For SrCaTe2 (P4/mmm), the question is which thickness of a film with (110) faces gives a band gap of 2.298 eV, within 0.006 eV. Calculations with LAK, run in VASP, are used to answer it. The crystal structures were relaxed beforehand with r2SCAN, a different method from the one used for the values here. The runs were limited to 9.7, 12.9, 16.2 and 19.4 Å, and any answer has to be chosen from among these settings.

The first run, at 9.7 Å, gives 2.393 eV. The search began at one boundary of the settings, where the value proved too high. Moving to the only side left, it tries 12.9 Å and finds 2.351 eV. Going on in the same direction, the next calculation is at 16.2 Å. It gives 2.301 eV. Since this lies within the tolerance, the search is finished.